The question is at which share of O replaced by H the lattice parameter b of BaTiO3 (Amm2) reaches 5.6753 Å, within 0.0030 Å. Calculations with PBEsol in Quantum ESPRESSO answer it. The calculations cover only the settings 0, 5.56, 8.33 and 16.67 %.

Starting at 8.33 %, the value is 5.6146 Å.

This lies below the target. To find the direction, a second run is made at 5.56 %. The result is 5.6186 Å.

The result moved the right way, not far enough. The search goes on to 0 %, which gives 5.6738 Å.

This is within the tolerance. The search ends here.